Search among crystals of space group R-3m for a set volume per atom

The aim is to find which of 11 crystals of space group R-3m has a volume per atom of 9.84 Å³, to within 0.80 Å³. The volume per atom is calculated for one candidate at a time with PET-OMAD-S in UPET 0.3.1. Each candidate's mean atomic mass is available beforehand and is given in the table.

```
candidate	mean atomic mass (u)
ZrNb	92
LiCoO2	24
V2N	39
Bi4S3	133
InSbS2	75
ZnSiN2	30
WSn3S8	66
Rb3Lu2P3	87
TiMo2B6	34
Al7Tl	49
ZrZnH6	20
```

In earlier results for crystals of space group R-3m, those with a higher mean atomic mass have mostly had a larger volume per atom. This trend, which holds for crystals of space group R-3m, is used to guide the choice. First, ZrZnH6 is calculated: 6.64 Å³. Too low, so ZnSiN2 is chosen next for its higher mean atomic mass of 30 u. Its result is 8.51 Å³. A straight line through the last two results puts the target at a mean atomic mass of about 37 u. Of the candidates left, V2N comes nearest (39 u), and it gives 10.28 Å³. This is the crystal being sought, so the search ends here.